The question is which biaxial strain in the (100) plane brings the in-plane stress of AlCuGeSe4 (I-4) to -1.2 GPa within 0.2 GPa. It is answered by runs with PET-MAD-S 1.6 in UPET. Runs are possible only at -2, -1, +1 and +2 %.

The first run is at -1 % and gives -0.7 GPa. So far the value is too high. It is known that more stretching needs more tensile stress. This points to -2 % as the next setting. The result is -1.5 GPa. Neither -2 % nor -1 % gives a result within the tolerance. They are neighbours, and -1.2 GPa lies between their results. The nearest is -2 %, with -1.5 GPa. A straight line between the two reaches the target at about -1.6 %.